Search of crystals that contain silicon by effective hole mass

We look for a crystal with an effective hole mass of 2.09 mₑ, allowing 0.08 mₑ. There are 11 candidates, all crystals that contain silicon. The calculations use HSE06 in VASP, one candidate at a time. Each candidate has a known band gap from earlier calculations. See the table.

```
candidate    structure  band gap (eV)
Ag2SiTe3        Cmc2_1           1.31
Cd4SiGeO8         P2/m           2.43
ZnSiAs2          I-42d           1.82
Zn4SiSn3P8          C2           1.98
Si3SnO8           P3m1           5.22
Ca6SiGeO2        Fm-3m           0.49
TiSi3O8           P3m1           6.13
Ag2HgSiTe3O         Cm           1.07
Si3N4           P6_3/m           5.81
Ag2HgSiTe3S         Cm           1.12
SiSn3O8           P3m1           3.91
```

For crystals that contain silicon, those with a larger band gap mostly have a larger effective hole mass. This guides the choice.

First candidate: SiSn3O8. Result: 2.95 mₑ.

This is too high, so we need a smaller band gap. Zn4SiSn3P8 has 1.98 eV. Its result is 0.24 mₑ.

Below the target. The next candidate, Cd4SiGeO8, has a larger band gap of 2.43 eV. It gives 2.11 mₑ.

The result meets 2.09 mₑ. This is the crystal we sought, found after three runs.